Exercise: search 10 crystals of two elements for an electron mean free path at 300 K of 10.38 nm. The tolerance is 0.50 nm. We calculate one candidate at a time with PBEsol in the unnamed plane-wave code.

Earlier calculations give the Drude plasma energy of each candidate. The table below lists these values.

| candidate | structure | Drude plasma energy (eV) |
|---|---|---|
| CuRu3 | P4/mmm | 7.1 |
| BaSi2 | R-3m | 2.8 |
| ScS | NiAs type | 4.0 |
| CuW3 | Cu3Au type | 6.6 |
| HfB | Cmcm | 4.9 |
| SnSb | rock salt | 8.9 |
| Al4Ag | I4/m | 9.5 |
| V2W | cubic Laves | 4.5 |
| Au3Pd | Cu3Au type | 7.3 |
| VMo2 | I4/mmm | 7.4 |

Among crystals of two elements, a higher Drude plasma energy mostly goes with a longer electron mean free path at 300 K. This is known from earlier results. It helps us choose the next candidate.

1. First we take HfB. Its electron mean free path at 300 K is 5.98 nm.
2. That value is too low. A higher Drude plasma energy should help, so we try CuW3 (6.6 eV). The result is 7.41 nm.
3. The result falls short of the target. The next candidate should have a higher Drude plasma energy. We take CuRu3, whose Drude plasma energy is 7.1 eV, and obtain 3.09 nm.
4. With CuRu3, the search took a step backwards. The Drude plasma energy is evidently not the only influence. We keep searching. We are below the target. We therefore move to a higher Drude plasma energy. The candidate SnSb has 8.9 eV and gives 10.33 nm.

The value matches the target within the tolerance. This crystal is the one sought, found after four runs.